Finding the strain along [001] under uniaxial stress that gives ZrZnNi4 (F-43m) a chosen transverse strain

For ZrZnNi4 (F-43m), the task is to find the strain along [001] under uniaxial stress at which the transverse strain equals -0.231 % to within 0.060 %. The runs below are LDA calculations done in SIESTA 5.4.2. The set of allowed settings is limited to -1.6, -0.8, +0.8 and +1.6 %.

We start at -1.6 %. This gives 0.583 %. We know that a crystal that is stretched in one direction usually shrinks across it. With the current value too high, this points to +0.8 % as the next setting, which gives -0.268 %. Since this is close enough to -0.231 %, the search is complete.